# A target elastic constant C33 among crystals that contain magnesium

There are 8 crystals that contain magnesium to choose from. We want an elastic constant C33 of 25.9 GPa, with a tolerance of 3.0 GPa. VASP computes one candidate at a time with r2SCAN+D3(BJ).

Earlier calculations give the volume per atom of each candidate. The table lists these values.

```
candidate         volume per atom (Å³)
Mg2AsCl (P3m1)                   22.50
Mg2SeS (P-4m2)                   23.94
MgGeAs2 (I-42d)                  24.26
MgI2 (CdI2 type)                 34.24
Mg3Sb2 (P-3m1)                   25.60
Mg3P2 (P-3m1)                    18.94
MgSnAs2 (I-42d)                  27.17
MgSiAs2 (I-42d)                  22.99
```

Earlier results for crystals that contain magnesium show a pattern. Those with a larger volume per atom mostly have a lower elastic constant C33. This guides the choice.

The first calculation is for Mg3P2. It yields 116.4 GPa. Too high. The next candidate needs a larger volume per atom. We take MgSnAs2, at 27.17 Å³. The result is 76.1 GPa. The value is too high. We choose MgI2, whose volume per atom is larger, at 34.24 Å³. It returns 20.8 GPa. The search is complete, with no crystal found. The bounds on the volume per atom are 27.17 Å³ and 34.24 Å³. They come from the results so far together with the guiding rule. Every untried candidate lies outside them. The closest result belongs to MgI2, at 20.8 GPa.